This problem asks for the biaxial strain in the (001) plane that brings the volume per atom of Co3SiGe (Cmcm) to 11.809 Å³, within 0.020 Å³. Each run is a PET-OMat-S calculation in UPET. A run may be performed at each of the settings -2.4, -1.6, -0.8 and 0 %, but at no other setting.

The search begins at 0 %, where the result is 12.042 Å³. It is known that stretching a crystal usually gives it more volume. As the value so far is too high, the next setting lies on the side this indicates, and the run at -0.8 % gives 11.928 Å³.

A linear estimate from the last two results places the target at about -1.64 %. The closest setting available, -1.6 %, gives 11.816 Å³. This lies within the tolerance of the target value, and no further runs are needed.